Which of these 8 sheets that contain gallium has a minimum direct gap of 1.165 eV? We accept anything within 0.020 eV and check candidates one by one with rev-vdW-DF2 calculations in Quantum ESPRESSO.

Here is the mean nearest-neighbour distance for each candidate, known from earlier calculations:

\begin{tabular}{lrr}
\hline
candidate & form & mean nearest-neighbour distance (Å) \\
\hline
GaS & 4 layers & 2.3492 \\
GaIn5Se4S2 & 2 layers & 2.5737 \\
Ga5InTe6 & single layer & 2.5973 \\
GaIn3Se2S2 & single layer & 2.5135 \\
GaTe & 2 layers & 2.5671 \\
GaSe & parallel, Se over Ga & 2.4668 \\
Ga2In2SeS3 & 2 layers & 2.4116 \\
GaInSeS & 2 layers & 2.5145 \\
\hline
\end{tabular}

To choose the next candidate, we lean on earlier results for sheets that contain gallium, which show that those with a larger mean nearest-neighbour distance mostly have a smaller minimum direct gap.

We begin with GaIn5Se4S2. The calculation gives 1.048 eV.

This is below the target. The next crystal is GaInSeS, whose mean nearest-neighbour distance of 2.5145 Å is smaller. It gives 1.163 eV.

This is the crystal we were looking for, so the search ends here.